**Finding a crystal with a chosen electron affinity among films that contain antimony**

Which of 11 films that contain antimony has an electron affinity of 1.781 eV, within 0.020 eV? To find out, the electron affinity was calculated for one candidate after another with LAK in VASP 6.6.1. Prior to the calculations reported here, each structure was relaxed with PBEsol.

The table below lists the band gap of each candidate, taken from earlier calculations.

| candidate | crystal structure | film | band gap (eV) |
|---|---|---|---|
| GaIn4SbAs4(11-20) | R3m | 6.5 Å | 0.634 |
| GaInSb2(11-20) | P3m1 | 8.9 Å | 1.179 |
| GaAlSb2(11-20) | R3m | 8.7 Å | 0.949 |
| In2SbP(110) | – | 8 Å, Sb at the surface | 0.790 |
| Si4SbN3O2(110) | – | 9 Å, Sb at the surface | 0.840 |
| Al2GaInSb4(010) | Cm | 4.4 Å | 1.482 |
| CsSbO2(001) | C2/c | 4.7 Å | 2.771 |
| In3Sb2As(100) | I-4m2 | 4.5 Å | 1.169 |
| Ge2Sb2Te5(010) | Cm | 6.0 Å | 0.399 |
| AlIn2Sb2P(010) | Imm2 | 11.0 Å | 0.642 |
| AlGaSbAs(11-20) | P3m1 | 4.2 Å | 1.898 |

For films that contain antimony, earlier results suggest that a larger band gap usually goes with a smaller electron affinity. This trend helped to decide which candidate to try next.

1. The calculation for AlIn2Sb2P(010), the first candidate, gives 4.009 eV.
2. The value is above the target, so the next candidate has a larger band gap. This is CsSbO2(001) (2.771 eV), which gives 1.794 eV.

CsSbO2(001) comes out at 1.794 eV, which meets the target of 1.781 eV, so two runs were enough.